Among 11 crystals of three elements, we look for one whose band gap comes to 3.934 eV, allowing 0.200 eV. The band gap is obtained with G0W0@PBEsol in VASP, candidate by candidate. Geometries were taken from an earlier relaxation with PBEsol.

The table below lists the mean atomic mass of each candidate, which is already known.

```
candidate     structure  mean atomic mass (u)
Ga2AsP            P-4m2                  61.3
Ge3SnO8              P2                  38.7
LaYO3             P-3m1                  55.2
YVO4             I4_1/a                  34.0
ZrHfO4            I-4m2                  55.6
ZrHfSe4           P-4m2                  97.6
AlGaO3               Pm                  28.9
MgZnO2           Pmc2_1                  30.4
ScPtSb     half-Heusler                 120.6
Li3PO4           Pmn2_1                  14.5
ScTlS2         P6_3/mmc                  78.4
```

Previous results for crystals of three elements indicate that a higher mean atomic mass mostly comes with a smaller band gap. Candidates are chosen with this in mind.

A first calculation, for Ge3SnO8, yields a band gap of 3.387 eV. The result lies below the target. The next candidate therefore has a lower mean atomic mass, namely MgZnO2 at 30.4 u, and gives 3.827 eV. The crystal sought is therefore this one, found within the tolerance of the target after two runs.